Among 11 crystals of space group R3m, we look for one whose minimum direct gap equals 0.70 eV within 0.10 eV. GPAW calculates the minimum direct gap at the GLLB-SC level for one candidate at a time. A prior PBEsol relaxation fixes the structures used here. Each candidate's mean atomic mass is already known and appears below.

| candidate | mean atomic mass (u) |
|---|---|
| Al2O3 | 20.39 |
| MgHgS2 | 72.25 |
| AlInAs2 | 72.91 |
| Al2AsP | 39.96 |
| Hf4TeS7 | 88.83 |
| MgZnS2 | 38.45 |
| Hf2SiN4 | 63.01 |
| SiGe3 | 61.49 |
| HfTiPb2O6 | 73.68 |
| MgCdS2 | 50.21 |
| ZnCdSe2 | 83.93 |

Earlier results show a trend within crystals of space group R3m. A higher mean atomic mass mostly comes with a smaller minimum direct gap, which points to the next candidate.

The search begins with MgCdS2. Its minimum direct gap comes out at 3.63 eV. To bring the value down, we pick a crystal with a higher mean atomic mass, ZnCdSe2 at 83.93 u. It gives 1.57 eV. Above target. Next comes Hf4TeS7, with a higher mean atomic mass (88.83 u), and the result is 0.71 eV. That result matches the target within the tolerance, and this crystal is the one the search looks for.